The target is a maximum zone-centre phonon frequency without LO shift of 328 cm⁻¹ within 30 cm⁻¹. Candidates are 9 crystals that contain silicon, calculated successively with SevenNet-0 in SevenNet. Earlier calculations give the mean nearest-neighbour distance of each candidate:

| candidate | mean nearest-neighbour distance (Å) |
|---|---|
| SiPbC2 (R3m) | 2.01 |
| Hf2SiSnO8 (Pmmm) | 1.97 |
| TaSi3C4 (P3m1) | 1.91 |
| In2SiO5 (Pnma) | 1.81 |
| Lu3Si5N9O (Pbcm) | 1.81 |
| Zn2SiGeN4 (Pc) | 1.86 |
| Ni2SiGe (P2_1) | 2.39 |
| CoNi2PtSi4 (Pm) | 2.32 |
| TiSi2SnO8 (P-4m2) | 1.66 |

Earlier results for crystals that contain silicon show that a larger mean nearest-neighbour distance mostly goes with a lower maximum zone-centre phonon frequency without LO shift, which guides the choice. For TaSi3C4, the first candidate, the maximum zone-centre phonon frequency without LO shift is 819 cm⁻¹. Too high. A larger mean nearest-neighbour distance is needed, so CoNi2PtSi4 (mean nearest-neighbour distance 2.32 Å) is calculated, giving 389 cm⁻¹. Joining the last two results by a straight line gives a mean nearest-neighbour distance of about 2.38 Å for the target. Ni2SiGe, with 2.39 Å, is nearest and gives 347 cm⁻¹. This crystal fulfils the requirement, and the search is complete after three runs.